### Looking through crystals that contain iron for a given mean nearest-neighbour distance

We search 15 crystals that contain iron for a mean nearest-neighbour distance of 2.592 Å, within 0.020 Å, calculating one candidate at a time with PBE in VASP.

Here is the mean atomic mass for all the candidates, known before we begin:

```
candidate,structure,mean atomic mass (u)
Fe2SnPbO6,R3,53
Fe2Co3Ni2Pt,R3m,75
FeSi,CsCl type,42
Li4FeCuO4,P2/m,21
LuGaFeO4,R3m,52
Fe2CoPt,Immm,91
ScFeGe,P-62m,58
Fe2CoAg,Pmmm,70
Mn2FeCo2,I4/mmm,57
Fe3RuSi4,R3,48
Fe2Ni3Pt3,P-4m2,109
Fe2Ni8PdPt,P2/m,74
MnFe2Ni9,P-3m1,58
NbFeO4,I-4m2,35
Mn3Fe13,P4/mmm,56
```

Here the mean atomic mass helps us. For crystals that contain iron, earlier results show that a higher mean atomic mass mostly means a larger mean nearest-neighbour distance, so we pick candidates accordingly. First up is Fe2Ni8PdPt. It comes out at 2.503 Å. Too low. We move to a higher mean atomic mass and take Fe2Co3Ni2Pt, whose mean atomic mass is 75 u. It gives 2.499 Å. The rule of thumb fails for Fe2Co3Ni2Pt, whose result moves away from the target. We note that mean atomic mass isn't all that counts and keep going. Since we're below the target, we try Fe2CoPt, with its higher mean atomic mass of 91 u. It gives 2.478 Å. The result for Fe2CoPt moves away from the target, against the rule of thumb, so mean atomic mass is not all that matters. We keep searching. Since we're below the target, we try Fe2Ni3Pt3, with its higher mean atomic mass of 109 u. It gives 2.606 Å. That matches what we want, so this crystal is our answer.